### Search over biaxial strain in the (0001) plane for a chosen mean nearest-neighbour distance of Ti4ZnPbN2 (P-6m2)

A mean nearest-neighbour distance of 2.251 Å, within 0.001 Å, is targeted for Ti4ZnPbN2 (P-6m2) by varying the biaxial strain in the (0001) plane. All runs were made in CP2K with LDA. Only a fixed set of settings can be used for the runs, namely -0.8, 0, +0.8 and +1.6 %.

The initial run was done at 0 % and yields 2.255 Å.

The value so far is too high. Since stretching a crystal usually moves its atoms apart, the next run uses −0.8 %, which gives 2.251 Å.

This falls within the tolerance, so the search is complete after two runs.